The in-plane stress of AlInAs2 (P-4m2) should come to 1.2 GPa, within 0.2 GPa. Runs with LDA in CP2K search for the biaxial strain in the (001) plane that gives it. Calculations can be done at -2.4, -1.2, +1.2 and +2.4 % and at no other settings.

At -2.4 %, the first run gives -2.5 GPa. More stretching needs more tensile stress. With the current value too low, the next setting is +1.2 %, which yields 1.1 GPa. With this result inside the tolerance, the search is complete.